**Which biaxial strain in the (0001) plane brings Al2SbP (R3m) to the wanted in-plane stress?**

Our target is an in-plane stress of -1.4 GPa for Al2SbP (R3m), within 0.3 GPa. We vary the biaxial strain in the (0001) plane and calculate each setting with PBE in GPAW. At present the workflow accepts just the settings -2, -1, +1 and +2 %.

The first run, at -2 %, gives -2.9 GPa. The last run leaves the value too low. It is known that more stretching needs more tensile stress. Accordingly, the next run takes +1 %, giving 1.3 GPa. A straight line through the last two runs reaches the target at about -0.9 %. The nearest available setting is -1 %, and it gives -1.4 GPa. The result matches -1.4 GPa within the tolerance, and the search stops after three runs.